## Value of the shear strain between [001] and [110] for a chosen minimum direct gap in BaTiO3 (cubic perovskite)

The task is to find the shear strain between [001] and [110] at which BaTiO3 (cubic perovskite) has a minimum direct gap of 1.739 eV, within 0.008 eV, using PBE in CP2K. Calculations are available only at the following settings: 0, +1.12, +2.25 and +3.38 %.

The first run, at +1.12 %, gives 1.791 eV. The result lies above the target, and one run cannot show which way to move. The run at +3.38 % gives 1.681 eV. Drawing a straight line through the last two results puts the target near +2.2 %. At +2.25 %, the nearest setting, the value is 1.737 eV. The value falls inside the tolerance around the target, 1.739 eV, and the search ends.